The biaxial strain in the (0001) plane at which the minimum direct gap of YAlO3 (P3m1) comes to 2.748 eV, within 0.020 eV, is sought. Calculations were performed with PBE in CP2K 2026.2. No settings other than -1, 0, +1 and +2 % were considered in the calculations.

First, a run at 0 % is performed, giving 2.867 eV. As the value is too high and a single run gives no direction, a further run at −1 % is required. It gives 2.993 eV. The last two runs, joined by a straight line, place the target at about +0.9 %. At +1 %, the nearest setting available, 2.751 eV is obtained. The target 2.748 eV is thereby reached within the tolerance, and no further runs were made.